Which of the crystals that contain iodine has the maximum zone-centre phonon frequency without LO shift we want?

Which of 13 crystals that contain iodine has a maximum zone-centre phonon frequency without LO shift of 301.19 cm⁻¹, within 10.00 cm⁻¹? Calculations with PBE in CP2K, one candidate at a time, can find out. Each candidate's volume per atom has been calculated before, and the values are listed below.

| candidate | structure | volume per atom (Å³) |
|---|---|---|
| Ba2SI2 | Ibam | 46.46 |
| CaAg2IN | P4/mmm | 20.84 |
| SrPbPI | Pmm2 | 46.17 |
| RbPbI3 | cubic perovskite | 52.88 |
| Cs5ICl4 | P4/mmm | 46.20 |
| LiI | wurtzite | 33.56 |
| Ti2InS4I | P4/mmm | 27.22 |
| Sr2IN | R-3m | 27.64 |
| Ba2IN | R-3m | 32.65 |
| LaTi2S4I | P4/mmm | 26.84 |
| Tl5ICl4 | P4/mmm | 36.26 |
| Pd8PI | P-4 | 16.93 |
| TlPbI3 | cubic perovskite | 51.89 |

A useful pattern holds for crystals that contain iodine in earlier results: a larger volume per atom mostly comes with a lower maximum zone-centre phonon frequency without LO shift.

The search starts with CaAg2IN, which gives 378.75 cm⁻¹. Too high, then. Next is Sr2IN, whose volume per atom of 27.64 Å³ is larger, and it yields 341.13 cm⁻¹. The last two points suggest, along a straight line, a volume per atom near 34.86 Å³. Among those left, LiI is closest at 33.56 Å³, and its result is 306.99 cm⁻¹. This is the crystal the search was looking for, found after three runs.